Of 14 crystals of four elements, one with a density of states near the Fermi level of 0.10 states/eV per atom, within 0.02 states/eV per atom, is sought. Each candidate is calculated in turn with PW91 in FLEUR MaX-R8.1. All structures were first relaxed with r2SCAN.

Already available for all candidates is the mean atomic mass:

| candidate | mean atomic mass (u) |
|---|---|
| LuTaZnPt (P4mm) | 154 |
| ZrTaWSi6 (P2) | 69 |
| Zr3TaAl2C2 (P3m1) | 67 |
| ScTaZnPt (P4mm) | 122 |
| ZrHf2Ti2N5 (Imm2) | 61 |
| MgCdSn2S4 (Cmmm) | 63 |
| Hf2TiMoSi4 (Pmmm) | 77 |
| K2AuPCl6 (Fm-3m) | 52 |
| ZrTiTa2Si2 (Amm2) | 93 |
| CdGeCO (P3m1) | 53 |
| SnGeSiC (Pmm2) | 58 |
| Zn2PbSbP (P4mm) | 98 |
| HfMo2CN2 (P3m1) | 68 |
| ZrTaMoSi6 (P2) | 60 |

The choice is guided by earlier results for crystals of four elements, in which those with a higher mean atomic mass mostly also have a higher density of states near the Fermi level.

The first candidate is Zn2PbSbP. Its density of states near the Fermi level: 0.37 states/eV per atom.

Since the last result is too high, the next candidate has a lower mean atomic mass: MgCdSn2S4, at 63 u, giving 0.14 states/eV per atom.

Linear estimate from the last two results: mean atomic mass about 57 u. Closest remaining candidate: SnGeSiC, at 58 u. Result: 0.29 states/eV per atom.

Against the rule of thumb, SnGeSiC moved the result away from the target. Mean atomic mass alone does not decide, and the search goes on. Since the last result is too high, the next candidate has a lower mean atomic mass: K2AuPCl6, at 52 u, giving 0.10 states/eV per atom.

This meets the target of 0.10 states/eV per atom, so the search ends with this crystal.